The question is at which pressure the lattice parameter c of La2ScFeO6 (R-3) reaches 13.01 Å, within 0.03 Å. We answer it with PET-OMat-S calculations in UPET 0.3.1. Only 0, 5, 10 and 20 GPa are possible settings for a run here.

The first run, at 10 GPa, gives 13.24 Å. We are too high at the moment. We know that pressure usually shortens the lattice parameters. That points to 20 GPa, which gives 13.01 Å. The result matches 13.01 Å within the tolerance, which ends the search after two runs.